The objective is a band gap of 0.82 eV for MoTeSe (R3m), to within 0.01 eV, by adjusting the biaxial strain in the (0001) plane. Each run is a G0W0@PBE calculation in VASP. The crystal structures used here had previously been relaxed with PBE+D3(BJ). Calculations are available only at the following settings: 0, +1, +2 and +3 %.

An initial run is made at 0 % and gives 0.86 eV.

The opening run was placed at the end of the range and returned a value above the target. This leaves candidate settings on one side only. The run at +1 % follows and yields 0.82 eV. This is within the tolerance of the target, and the search ends.